**Screening crystals that contain potassium by band gap**

Question: which of these 11 crystals that contain potassium reaches a band gap of 5.3 eV, within 0.3 eV? We answer it with PBE in FLEUR, one candidate per run. We did not relax the structures with the same method. The relaxation was done before, with PBEsol. Each candidate has a known mean atomic mass. You find it in the following table.

```json
[
  {"candidate": "KLiAg6Se4", "structure": "Cm", "mean atomic mass (u)": 84.1},
  {"candidate": "K2Na2HCl3", "structure": "I4/mmm", "mean atomic mass (u)": 28.9},
  {"candidate": "K3Sb", "structure": "Fm-3m", "mean atomic mass (u)": 59.8},
  {"candidate": "KLiZnS2", "structure": "I-4m2", "mean atomic mass (u)": 35.1},
  {"candidate": "K2Se", "structure": "antifluorite", "mean atomic mass (u)": 52.4},
  {"candidate": "KTlO2", "structure": "R-3m", "mean atomic mass (u)": 68.9},
  {"candidate": "CsKSiF6", "structure": "F-43m", "mean atomic mass (u)": 34.9},
  {"candidate": "KYAu10", "structure": "P6/mmm", "mean atomic mass (u)": 174.8},
  {"candidate": "CsKICl", "structure": "P4/mmm", "mean atomic mass (u)": 83.6},
  {"candidate": "Rb2KAu3Sb2", "structure": "R-3m", "mean atomic mass (u)": 130.6},
  {"candidate": "RbKMg2F6", "structure": "P4/mmm", "mean atomic mass (u)": 28.7}
]
```

Which candidate comes next? For crystals that contain potassium, earlier results help. A higher mean atomic mass there mostly means a smaller band gap.

We start with K3Sb. Its band gap comes out as 0.9 eV. This falls short. We try RbKMg2F6, with a lower mean atomic mass of 28.7 u. It gives 7.3 eV. The linear estimate for the mean atomic mass is about 38.4 u. No crystal left matches it exactly. KLiZnS2 comes closest with 35.1 u and gives 2.6 eV. The value is below the target. So the next crystal should have a lower mean atomic mass. K2Na2HCl3 has 28.9 u, and it gives 4.0 eV. Result of the search: none. The wanted crystal should have a mean atomic mass above 28.7 u and below 28.9 u. This follows from the search rule and the results so far. But no candidate we have not yet tried is in that range. The closest we got was 4.0 eV, for K2Na2HCl3.